Which of these 11 crystals that contain cadmium has a minimum direct gap of 1.600 eV, to within 0.100 eV? To find out, we calculate the minimum direct gap for one candidate at a time, using rSCAN in VASP. These calculations did not relax the structures themselves. The structures had already been relaxed with PBEsol. Before we start, it helps to look at the known mean atomic mass of each candidate, listed below.

| candidate | mean atomic mass (u) |
|---|---|
| ZnGa4CdO8 (F-43m) | 41.8 |
| Mg2Zn2CdSe5 (R3m) | 68.7 |
| Mg2Zn2CdO5 (R3m) | 37.2 |
| Zn2In2CdO6 (R3m) | 51.7 |
| CdCu2SiTe4 (I-42m) | 97.2 |
| MgCdTe2 (P3m1) | 98.0 |
| CdSeO3 (Pnma) | 47.9 |
| CdHgSeS (R3m) | 106.0 |
| Al2CdS4 (I-4) | 42.1 |
| Cd4TeSe2S (Pm) | 95.9 |
| Mg2Zn2CdS5 (R3m) | 45.2 |

When we choose among the candidates, a pattern from earlier results helps. In crystals that contain cadmium, those with a higher mean atomic mass mostly have a smaller minimum direct gap.

Our first choice is CdSeO3, and the calculation gives 3.947 eV. Since the value exceeds the target, the next candidate should have a higher mean atomic mass. The calculation for CdCu2SiTe4, whose mean atomic mass is 97.2 u, gives 0.755 eV. Since the value is too low, a crystal with a lower mean atomic mass is chosen next. This is Mg2Zn2CdSe5, with 68.7 u, and it gives 1.642 eV. We can stop here: this crystal meets the target of 1.600 eV.